# Finding the thickness of a hydrogen-capped film with (100) faces that gives SiGe (Pmma) the wanted electron affinity

This part looks for the thickness of a hydrogen-capped film with (100) faces that gives SiGe (Pmma) an electron affinity of 2.8 eV, within 0.1 eV. All runs use revPBE in VASP 6.6.1. All calculations start from structures relaxed with PBE. The workflow supports runs at 4, 7.9, 11.9 and 15.8 Å and at no other settings.

To begin with, we calculate at 15.8 Å and get 3.6 eV. A first run at the outermost setting gave a value that was too high. The only way to go from there is toward the other end, so we tried 11.9 Å next and got 3.4 eV.

We are getting closer but have not reached the target yet, so we continue to 7.9 Å, which gives 3.2 eV. That moved in the right direction, though not far enough. The next run is at 4 Å, further on, and gives 2.8 eV. This meets the target of 2.8 eV within the tolerance, so no further runs are needed.